Which of 11 crystals of space group P1 has a minimum direct gap of 3.9 eV, within 0.1 eV? We calculate the minimum direct gap candidate by candidate with r2SCAN in VASP.

Before the search starts, we list the volume per atom of each candidate from earlier calculations.

| candidate | volume per atom (Å³) |
|---|---|
| MgZnCdHg3Te6 | 33.92 |
| Zn2Si2SbAsP2 | 21.45 |
| Nb2SbAsO8 | 13.48 |
| ZnCu2SnSeS3 | 20.59 |
| Mg3ZnSi2Ge2N8 | 11.05 |
| ScInSiGeO7 | 12.29 |
| Cu4SiGeS6 | 17.84 |
| Mg2AsP7 | 20.09 |
| Ge2SnS2O4 | 17.87 |
| Ag4SiGeS6 | 21.64 |
| Zn2Sn2SbAsP2 | 25.28 |

Among crystals of space group P1, a larger volume per atom has mostly gone together with a smaller minimum direct gap in earlier results, and the search makes use of this.

The first candidate is Cu4SiGeS6, and its minimum direct gap comes out as 0.8 eV.

The result lies below the target. We move to a smaller volume per atom and choose Mg3ZnSi2Ge2N8 (11.05 Å³), which yields 3.9 eV.

The value meets the target of 3.9 eV within the tolerance, so this crystal is the one we want.